The task is to find the pressure at which the lattice parameter a of Zr2TiO6 (Immm) reaches 3.5667 Å, within 0.0010 Å. This is determined by calculations with rigid-ion Morse in LAMMPS 22 Jul 2025. Settings other than 0, 1.5, 3 and 6 GPa cannot be run.

Run 1 at 0 GPa gives 3.5788 Å.

The current result is too high. Since pressure usually shortens the lattice parameters, the next run uses 3 GPa, on the side this indicates. It gives 3.5662 Å. This meets the target of 3.5667 Å within the tolerance, and the search stops here.